Candidates among crystals that contain tungsten for a chosen minimum direct gap

Among 11 crystals that contain tungsten, one with a minimum direct gap of 1.000 eV (tolerance 0.020 eV) is sought. The minimum direct gap is calculated candidate by candidate using PBE in GPAW. The crystal structures were relaxed beforehand with PBE+D3(BJ).

The mean atomic mass of each candidate is already known and is listed below.

| candidate | mean atomic mass (u) |
|---|---|
| W3MoTe2Se6 (P3m1) | 114.7 |
| WMoSe4 (P-6m2) | 99.3 |
| WMo3S8 (Pmm2) | 60.7 |
| W2TeS3 (Pmn2_1) | 98.6 |
| W2Se3S (P-3m1) | 106.1 |
| W2TeSe3 (C2/m) | 122.0 |
| WMoTeSe3 (Pmc2_1) | 107.4 |
| W4Te3Se5 (P3m1) | 126.1 |
| WMoSe2S2 (P-6m2) | 83.6 |
| WMo3Se4S4 (Pm) | 76.3 |
| W2SeS3 (Pm) | 90.5 |

For crystals that contain tungsten, previous results suggest that the minimum direct gap is mostly smaller when the mean atomic mass is higher, and the candidates are chosen with this in mind.

1. The first candidate is WMo3Se4S4, with a minimum direct gap of 1.155 eV.
2. Since this lies above the target, the next candidate is W2SeS3, with a higher mean atomic mass of 90.5 u. It gives 1.536 eV.
3. The result for W2SeS3 moved away from the target, against the rule of thumb, so the mean atomic mass is not all that counts. As the result is too high, the search moves to a higher mean atomic mass, choosing W4Te3Se5 (126.1 u). This gives 1.000 eV.

That matches the target of 1.000 eV, and the search stops after three runs.